At which biaxial strain in its plane does BiSbTe2Se (single layer) have a maximum zone-centre phonon frequency without LO shift of 187.4 cm⁻¹? A deviation of up to 0.8 cm⁻¹ is accepted. The search uses PET-MAD-S 1.6 calculations run in UPET. Calculations can be performed at 0, +1, +2 and +4 % and at no other setting.

A first run at 0 % gives 191.7 cm⁻¹. Step one took the extreme setting. The value came out too high. This leaves settings on a single side. +2 % is chosen next. The result is 182.9 cm⁻¹. A straight line through the last two runs reaches the target at about +1.0 %. The nearest available setting is +1 %. It gives 187.2 cm⁻¹. The condition is fulfilled. No further runs are needed.